The question was which pressure gave NiCu3Ag2Sn2 (R3m) a lattice parameter c of 21.878 Å, within 0.030 Å. It was answered with calculations using r2SCAN in the unnamed code. Only the settings 0, 1.5, 3 and 4.5 GPa were available for the runs.

A first calculation was made at 0 GPa. The result was 22.105 Å. The current value was too high, and pressure usually shortens the lattice parameters. Accordingly, 3 GPa was chosen as the next setting. Its run gave 21.831 Å. The target lay between the results at 0 GPa and 3 GPa, so the next run was made at 1.5 GPa, between the two. It gave 21.956 Å. No setting satisfied the tolerance. The results for the neighbouring settings 1.5 GPa and 3 GPa enclosed the target of 21.878 Å, and the closer one was for 3 GPa, at 21.831 Å. A straight line through both results crossed the target at about 2.4 GPa.

All runs were recorded in the following table in the sequence in which they were made.

| pressure (GPa) | c (Å) |
|---|---|
| 0 | 22.105 |
| 3 | 21.831 |
| 1.5 | 21.956 |